# Among films that contain fluorine, one with the right electron affinity

Which of 11 films that contain fluorine has an electron affinity of 6.60 eV, within 0.20 eV? To find out, the electron affinity is calculated with LDA in SIESTA 5.4.2, one candidate at a time. The structures themselves come from an earlier relaxation with PBEsol. Earlier calculations give the band gap of each candidate, as listed below.

```
candidate,crystal structure,film,band gap (eV)
MgF2(110),–,"10 Å, F at the surface",5.7
Mg3ClF5(110),–,"10 Å, Cl at the surface",2.5
CsHF2(100),I4/mcm,9.2 Å,6.5
Li2ZrF6(10-10),P-31m,17.2 Å,6.7
MgCdF4(100),Cmmm,10.4 Å,3.0
CaF2(010),Pnma,3.6 Å,8.0
CsKSiF6(110),F-43m,9.1 Å,6.8
Ge3F(111),–,"10 Å, H-capped, F at the surface",0.2
Mg3BrF5(110),–,"10 Å, Br at the surface",0.9
KF(001),rock salt,10.6 Å,5.8
Mg3HF5(110),–,"10 Å, H at the surface",3.3
```

Among films that contain fluorine, a larger band gap has mostly gone with a smaller electron affinity in earlier results, and the search uses this to pick candidates.

The search starts with CaF2(010), whose electron affinity turns out to be 1.31 eV. The value falls short, which calls for a smaller band gap. Next comes Mg3ClF5(110), with 2.5 eV, and it yields 4.05 eV. That is too low, so the next candidate should have a smaller band gap: Ge3F(111), at 0.2 eV. It gives 7.04 eV. If the last two results are joined by a straight line, the target falls at a band gap of roughly 0.5 eV. Of the remaining crystals, Mg3BrF5(110) (0.9 eV) is nearest, and it yields 4.12 eV. Across four runs, the results and the guiding rule narrowed the likely band gap of the wanted crystal to between 0.2 eV and 0.9 eV. Yet the list of untried candidates holds none in that range. The search therefore closes with Ge3F(111) as the closest result, at 7.04 eV.